# LiInIr4O8 (F-43m): mean nearest-neighbour distance as a function of biaxial strain in the (001) plane

For LiInIr4O8 (F-43m), the biaxial strain in the (001) plane was sought at which the mean nearest-neighbour distance equalled 2.0945 Å to within 0.0005 Å. The mean nearest-neighbour distance was calculated with PBE using SIESTA. No settings other than -2, -1, 0, +1 and +2 % could be used for the runs.

The first run, at 0 %, gave 2.0990 Å.

The current value was too high, and because stretching a crystal usually moves its atoms apart, the search turned to the side this implied. At −2 % the result was 2.0909 Å.

A straight line through the last two results reached the target at about −1.1 %. The nearest available setting was −1 %, which gave 2.0946 Å.

This met the target of 2.0945 Å within the tolerance, and no further runs were made.